**Solution: choosing among crystals of space group P3m1 by maximum zone-centre phonon frequency without LO shift**

Problem: which of 10 crystals of space group P3m1 has a maximum zone-centre phonon frequency without LO shift of 416.23 cm⁻¹, to within 20.00 cm⁻¹? We calculate the maximum zone-centre phonon frequency without LO shift with PBEsol in the unnamed code, one candidate at a time. The bulk modulus of every candidate is already known from previous calculations. The values are collected here:

| candidate | bulk modulus (GPa) |
|---|---|
| GaIn2As3 | 59 |
| Al2SbP | 66 |
| HfWC | 248 |
| Ga3SbAsP | 65 |
| Al6As5P | 74 |
| TaNbMo | 218 |
| Al3Ga2InP6 | 82 |
| Mg2Zn2TeS3 | 57 |
| MoSi2C3 | 225 |
| Al5GaAs3P3 | 79 |

Among crystals of space group P3m1, a higher bulk modulus has so far mostly gone with a higher maximum zone-centre phonon frequency without LO shift. This guides the choice of the next candidate. Starting with Ga3SbAsP, we find a maximum zone-centre phonon frequency without LO shift of 341.94 cm⁻¹. As the value falls short of the target, the next candidate is chosen with a higher bulk modulus. This is Al3Ga2InP6 (82 GPa), which yields 457.89 cm⁻¹. The linear estimate through the last two points is a bulk modulus of about 76 GPa. We calculate Al6As5P, whose bulk modulus of 74 GPa is closest, and get 434.06 cm⁻¹. That makes it the crystal we set out to find.